Which biaxial strain in the (010) plane brings the minimum direct gap of Pb6SeS5 (C2/m) to 0.53 eV? We accept anything within 0.01 eV. To find out, we run PBE in VASP 6.6.1. Nothing between the listed points is computed. The available settings are -1.5, -0.75, 0, +0.75 and +1.5 %.

At 0 %, the first run gives 0.48 eV. The result is too low. We need a second point to see the trend. At -0.75 % we get 0.44 eV. A linear estimate from the last two points puts the target near +0.94 %. We run at +0.75 %, the closest available setting. That gives 0.51 eV. From a straight line through the last two runs, the target sits at roughly +1.18 %. Running at +1.5 %, the closest option, gives 0.53 eV. That result falls inside the tolerance. The search ends here, with four runs in total.